This section searches for the strain along [010] under uniaxial stress that gives Zr3HfSe12 (Cm) a density of 6.040 g/cm³, within 0.010 g/cm³, using r2SCAN+D3(BJ) in the unnamed code. In this workflow the setting can take the values -3, -1.5, 0, +1.5 and +3 % and nothing in between.

The search begins with a run at 0 %, which gives 6.087 g/cm³. The next run uses +3 %. It was chosen because the value so far is too high and because stretching a crystal usually lowers its density. The result is 5.993 g/cm³.

The linear estimate from the last two runs is about +1.5 %, so the next run is at +1.5 %, the nearest available setting. It gives 6.038 g/cm³. This meets the target within the tolerance, and the search is complete after three runs.